# Setting the volume per atom of ThB12 (Fm-3m) with the biaxial strain in the (111) plane: a worked example

The target is a volume per atom of 8.479 Å³ for ThB12 (Fm-3m). A deviation of up to 0.030 Å³ is acceptable. We change the biaxial strain in the (111) plane and calculate with LDA in the unnamed code. Only the following settings can be chosen for a run: -1.2, 0, +1.2 and +2.4 %.

The first run is at 0 %. It gives 8.141 Å³. The current value is too low. Here the physics helps, since stretching a crystal usually gives it more volume. The next setting is therefore +1.2 %. It gives 8.311 Å³.

Let us use a straight line through the last two results. It suggests about +2.4 %. The closest setting we can run is +2.4 %. The result there is 8.482 Å³. That is what we wanted. The target of 8.479 Å³ is reached within the tolerance, and the search ends after three runs.